One by one, 13 crystals that contain cadmium are calculated with PBE+D3(BJ) in ABINIT 10.8.3, with the goal of finding a band gap of 1.28 eV within 0.08 eV. The crystal structures entering these calculations had been relaxed with PBEsol in a prior step.

The following table gives the mean atomic mass, already available for all candidates.

| candidate | structure | mean atomic mass (u) |
|---|---|---|
| MgCd5Te6 | P3m1 | 113 |
| Cd2HgSe3 | P3m1 | 110 |
| Cd2HgTe2Se | P3m1 | 127 |
| MgCd5Se6 | P3m1 | 88 |
| CdSiN2 | R3m | 42 |
| CdF2 | fluorite | 50 |
| HgCdTe2 | P3m1 | 142 |
| Mg2ZnCdSe2S2 | Cmm2 | 56 |
| Cd4TeS3 | P-43m | 84 |
| Cd3SeS2 | I-4m2 | 80 |
| MgZn2CdSe2S2 | P2 | 61 |
| CdTe | P6_3mc | 120 |
| MgCd5S6 | P3m1 | 65 |

Among crystals that contain cadmium, a higher mean atomic mass has mostly gone together with a smaller band gap in earlier results, and the search makes use of this.

We begin with Mg2ZnCdSe2S2, for which the calculation gives 1.94 eV.

As the value is too high, the next candidate should have a higher mean atomic mass. For Cd3SeS2, with 80 u, the calculation gives 0.89 eV.

Drawing a straight line through the two most recent results, the target corresponds to a mean atomic mass of roughly 71 u. Of the candidates left, MgCd5S6 (65 u) is nearest, and its result is 1.41 eV.

Taken together, the results so far and the rule that guided the search place the wanted crystal at a mean atomic mass between 65 u and 80 u. None of the untried candidates falls in that range, so the search ends here without a match. The closest result came from MgCd5S6, with 1.41 eV.